Crystals that contain antimony: screening for a target mean nearest-neighbour distance

The task is to find which of 9 crystals that contain antimony has a mean nearest-neighbour distance of 2.3878 Å, within 0.0040 Å. The mean nearest-neighbour distance is calculated for one candidate at a time with GFN1-xTB in tblite. The mean atomic mass is already known for every candidate and is listed below.

| candidate | mean atomic mass (u) |
|---|---|
| Al6SbP5 (P3m1) | 36.54 |
| Ga4SbP3 (P-43m) | 61.70 |
| B4SbP3 (P-43m) | 32.24 |
| Al6SbAsP4 (Pm) | 40.21 |
| Al7SbAs2P4 (Cm) | 41.74 |
| Ga5SbAs2P2 (R3m) | 68.22 |
| AlGa4SbAs4 (R3m) | 72.73 |
| AlGa3SbAs3 (Pm) | 72.83 |
| In6SbAs2P3 (P3m1) | 87.79 |

Among crystals that contain antimony, a higher mean atomic mass has in earlier results mostly gone with a larger mean nearest-neighbour distance, and the selection is made accordingly. The first calculation, for AlGa3SbAs3, yielded 2.4758 Å. Too high. Following the rule of thumb, Ga4SbP3 was chosen next for its lower mean atomic mass of 61.70 u, and it gave 2.4769 Å. For Ga4SbP3, the result moved in the wrong direction. This shows that the mean atomic mass is not all that matters. The search continues with the remaining candidates. As the value is too high, the search moved to a lower mean atomic mass, choosing Al7SbAs2P4 (41.74 u). The calculation gave 2.3878 Å. The result matches the target of 2.3878 Å, so this is the crystal that was looked for. The search took three runs.